Finding a crystal of the required density among crystals that contain nitrogen

This search goes through 11 crystals that contain nitrogen one at a time, calculating the density with PW91 in SIESTA, until one reaches 5.261 g/cm³ within 0.200 g/cm³. The mean atomic mass is available for all the candidates, as follows.

| candidate | mean atomic mass (u) |
|---|---|
| ZrHfN2 (R-3m) | 74.43 |
| YSc2N3 (P-3m1) | 36.81 |
| In2PN (P3m1) | 68.66 |
| AlBN2 (Cm) | 16.45 |
| Li2MnN2 (P-3m1) | 19.37 |
| Ti4CN3 (P4/mmm) | 30.69 |
| Sc5In2N7 (I-4m2) | 39.46 |
| MoN (NiAs type) | 54.98 |
| GaN (wurtzite) | 41.87 |
| Zr3HfTi2N4 (Cm) | 60.39 |
| HfTiN (Pmn2_1) | 80.12 |

As a guide: in earlier results for crystals that contain nitrogen, a higher mean atomic mass usually came with a higher density. First up is Li2MnN2, which gives 3.709 g/cm³. That is too low, so a crystal with a higher mean atomic mass is next: Ti4CN3, whose mean atomic mass is 30.69 u. It gives 5.218 g/cm³. That is the one. Two runs in all.